We have 10 single layers and want one with an effective electron mass of 0.52 mₑ, give or take 0.02 mₑ. The effective electron mass is obtained from r2SCAN+rVV10 calculations in VASP, for one candidate after another.

We already have the minimum direct gap for each candidate from previous calculations:

```
candidate   minimum direct gap (eV)
SnPS3                          2.19
SiSeS                          1.79
CdH2O2                         2.83
MoTe2                          1.17
AgBiP2Se6                      1.86
SnSb2Te4                       0.79
Sn2SeS                         1.81
MgSnP2S6                       2.64
ScInTe3                        1.00
Bi3SbTe5Se                     1.34
```

Earlier results for single layers show that those with a larger minimum direct gap mostly have a larger effective electron mass. This guides the choice of the next candidate.

1. We calculate SiSeS first and obtain 0.25 mₑ.
2. That is too low, so next we take a crystal with a larger minimum direct gap: MgSnP2S6, whose minimum direct gap is 2.64 eV. It gives 0.67 mₑ.
3. From a straight line through the last two results, the target should lie at a minimum direct gap of about 2.34 eV. Among the remaining crystals, SnPS3 is closest with 2.19 eV. Its result is 0.78 mₑ.
4. Here the rule of thumb fails, since SnPS3 moves the result away from the target. We bear in mind that the minimum direct gap is not all that counts and continue. To bring the value down, we pick Sn2SeS, whose minimum direct gap of 1.81 eV is smaller. This yields 0.14 mₑ.
5. The linear estimate from the last two results places the target near a minimum direct gap of 2.04 eV. The closest remaining candidate is AgBiP2Se6, at 1.86 eV, which yields 0.52 mₑ.

That matches 0.52 mₑ within the tolerance, so this crystal is the one sought, found after five runs.